At which biaxial strain in its plane does the ionisation energy of ZrHf2S6 (single layer) come to 6.344 eV? We accept results within 0.020 eV. The calculations use PBEsol in Quantum ESPRESSO. The runs are limited to -2, -1, 0, +1 and +2 %.

We start at -2 %. The result is 6.173 eV. The search started at one end of the range, and the result was too low. That leaves only the settings on one side. I chose -1 % for the next run. The result was 6.263 eV.

We draw a straight line through the last two results. It meets the target at about -0.1 %. So we run at 0 %, the closest available setting, and get 6.346 eV. This is within the tolerance of the target, so the search ends.